Which of 13 films that contain molybdenum has a density of states near the Fermi level of 0.595 states/eV per atom, within 0.030 states/eV per atom? We calculate the density of states near the Fermi level for one candidate at a time, using r2SCAN in the unnamed plane-wave code.

Earlier calculations give the mean nearest-neighbour distance for each candidate. They are listed in the table below.

| candidate | crystal structure | film | mean nearest-neighbour distance (Å) |
|---|---|---|---|
| W3Mo(010) | Cmmm | 4.5 Å | 2.5850 |
| W2MoSi6(100) | C2/m | 7.8 Å | 2.5208 |
| Ag2Mo3(100) | C2/m | 13.6 Å | 2.5216 |
| MoB2(11-20) | P6/mmm | 7.5 Å | 1.9383 |
| Ta10CoPtMo8(110) | – | 9 Å, Pt at the surface | 2.6780 |
| TaMoCN(11-20) | P3m1 | 4.4 Å | 2.0929 |
| NbW2Mo3(100) | C2/m | 4.7 Å | 2.6020 |
| Mo2SiGe(100) | – | 10 Å, Mo at the surface | 2.5034 |
| WMo(010) | Cmmm | 9.0 Å | 2.6674 |
| Ti3MoSi2C6(100) | C2 | 4.8 Å | 1.8643 |
| RuMo(11-20) | WC type | 5.5 Å | 2.5665 |
| Ti2MoGe2(100) | P4/mbm | 13.2 Å | 2.5597 |
| TiMo2Si6(001) | C222 | 19.5 Å | 2.5034 |

For films that contain molybdenum, earlier results show that the mean nearest-neighbour distance and the density of states near the Fermi level mostly rise together. So a larger mean nearest-neighbour distance points to a higher density of states near the Fermi level. I chose candidates with this in mind.

First we calculate NbW2Mo3(100). It gives 1.181 states/eV per atom.

The result is above the target. The next candidate should have a smaller mean nearest-neighbour distance. We choose MoB2(11-20), at 1.9383 Å. It gives 0.639 states/eV per atom.

The last two results give a linear estimate of about 1.8844 Å for the mean nearest-neighbour distance. Among those left, Ti3MoSi2C6(100) is nearest, at 1.8643 Å. It gives 0.269 states/eV per atom.

At this point no candidate is left to try in the expected range. The search rule and the earlier results put the mean nearest-neighbour distance of the wanted crystal between 1.8643 Å and 1.9383 Å. The closest we found was MoB2(11-20), at 0.639 states/eV per atom. The search ends without a crystal that fits.